The question is which of 13 crystals that contain germanium reaches a degree of spin polarisation near the Fermi level of 16 %, with a tolerance of 3 %. r2SCAN calculations in GPAW 26.7.0 test one candidate at a time.

Each candidate comes with a known mean atomic mass:

```
candidate            mean atomic mass (u)
CrCo2Ge (Heusler)                   60.62
Fe4Co2SiGe (P-4m2)                  55.25
ZnCo2Ge (Heusler)                   63.97
Sr2CrGeO6 (Fm-3m)                   39.59
Mn2AlCo4Ge (P4/mmm)                 55.65
CdCo2Ge (Heusler)                   75.73
MnPtGe (P4_2/mmc)                  107.55
CdCuSiGeO6 (R3)                     37.27
MnCo2Ge (Heusler)                   61.36
Nb3Co3Si2Ge (P-6)                   64.92
CoCu2GeTe4 (I-42m)                  96.13
FeCo3Ge (Cmcm)                      61.05
In2CuGeO6 (P-6m2)                   46.18
```

The choice rests on earlier results for crystals that contain germanium, in which a higher mean atomic mass mostly comes with a lower degree of spin polarisation near the Fermi level.

First up is FeCo3Ge, with a result of 32 %.

The result is too high. Next is Nb3Co3Si2Ge, whose mean atomic mass is higher at 64.92 u, and it gives 16 %.

Its result matches the target of 16 % within the tolerance, and the search stops after two runs.